The question addressed here is which biaxial strain in its plane gives BiSbTe3 (single layer) a film height of 7.55 Å, with a tolerance of 0.02 Å. The answer is obtained from PBE+D3(BJ) calculations in VASP. The set of admissible settings is restricted to -3, -1.5, 0, +1.5 and +3 %.

The first run, at −1.5 %, gives 7.61 Å. The result lies above the target. To establish which way the value moves, a further run is made at 0 %. It yields 7.50 Å. The workflow reports no setting within the tolerance. The target of 7.55 Å falls between the results for the adjacent settings −1.5 % and 0 %. The smaller deviation occurs at 0 %, which gives 7.50 Å, and a straight-line interpolation between the two results reaches the target at about −0.7 %.